For WMoSe4 (Pmmn), we search for the strain along [010] under uniaxial stress at which the volume per atom equals 20.533 Å³ within 0.020 Å³. All runs use MACE-MPA-0+D3(BJ) in MACE. Runs are possible at -1, -0.5, 0, +0.5 and +1 %, and at no other setting.

The first run, at 0 %, gives 20.621 Å³. The current result is too high. We use the fact that stretching a crystal usually gives it more volume and choose -1 % as the next setting. This run gives 20.449 Å³. The last two runs, joined by a straight line, reach the target near -0.51 %. The run at -0.5 %, the nearest setting, returns 20.533 Å³. With this run the target 20.533 Å³ is met within the tolerance. The search is complete after three runs.